### The biaxial strain in the (010) plane at which Ti2NbGe6 (C222) reaches a given mean nearest-neighbour distance

To find the biaxial strain in the (010) plane at which Ti2NbGe6 (C222) has a mean nearest-neighbour distance of 2.630 Å (within 0.003 Å), calculations were run with PBE using SIESTA. The data set contains runs for -3, -2, -1 and 0 %, and for no other settings.

The first run, at -1 %, gives 2.674 Å. At this point the value is too high. The search continues on the side given by the fact that stretching a crystal usually moves its atoms apart, which leads to -3 % and a result of 2.631 Å. That lies close enough to the target of 2.630 Å, so no further runs are needed.